Which of 10 single layers has a net spin moment per atom of 0.64 μB, within 0.02 μB? To answer this, the candidates are calculated one at a time with PBE in GPAW with local orbitals. Below, the density of states near the Fermi level of each candidate is given. All values stem from earlier calculations.

| candidate | DOS within 0.2 eV of the Fermi level (states/eV per atom) |
|---|---|
| MnInBiTe4 | 0.227 |
| MnGaBiTe4 | 0.360 |
| VSnSe4 | 0.494 |
| VSn2Se6 | 0.496 |
| MnAlGaS4 | 0.245 |
| VMoTe2Se2 | 0.569 |
| Zr2VSe6 | 0.556 |
| Hf2VSe6 | 0.529 |
| ScVTe10 | 0.375 |
| ZrVSe4 | 0.524 |

The choice is guided by earlier results. For single layers, those with a higher density of states near the Fermi level mostly show a smaller net spin moment per atom.

The first calculation is for Hf2VSe6. Its net spin moment per atom is 0.13 μB.

This is too low. So the next candidate should have a lower density of states near the Fermi level. It is MnAlGaS4, with a density of states near the Fermi level of 0.245 states/eV per atom. It gives 0.64 μB.

That matches the target. No further crystal needs to be checked.